Finding the strain along [001] under uniaxial stress that gives TaAl3 (I4/mmm) a chosen volume per atom

For TaAl3 (I4/mmm), the question is which strain along [001] under uniaxial stress gives a volume per atom of 16.051 Å³ within 0.020 Å³. It is answered with PBE calculations, run in VASP. For this question the available settings are -2, -1, 0, +1 and +2 %. No other values can be computed.

Starting at -1 %, the calculation gives 15.839 Å³. Here the value is too low, and stretching a crystal usually gives it more volume. This points to +1 % as the next setting, which yields 16.054 Å³. The result lies within the tolerance, and the search stops here. By interpolation between the runs, the setting for exactly 16.051 Å³ is about +0.97 %.